Adjusting biaxial strain in the (001) plane to reach a target density in InAu9Sn2 (P2)

Target for this series: a density of 15.32 g/cm³ for InAu9Sn2 (P2), within 0.01 g/cm³, by adjusting the biaxial strain in the (001) plane. Calculations are done with r2SCAN in VASP. The accessible settings are limited to 0, +1.2, +2.4 and +3.6 %, and the answer is therefore confined to these values.

The series began at 0 %, with a result of 15.56 g/cm³.

Given that stretching a crystal usually lowers its density, a value that is too high indicates on which side the next setting should lie. Accordingly, +2.4 % was chosen and gave 15.43 g/cm³.

A straight line through the last two runs reaches the target at about +4.4 %. The nearest available setting, +3.6 %, gave 15.32 g/cm³.

The target is thus met within the tolerance, and the search concludes.

All runs mentioned so far are summarised below, in the order they were made.

```
strain (%)  density (g/cm³)
0                     15.56
2.4                   15.43
3.6                   15.32
```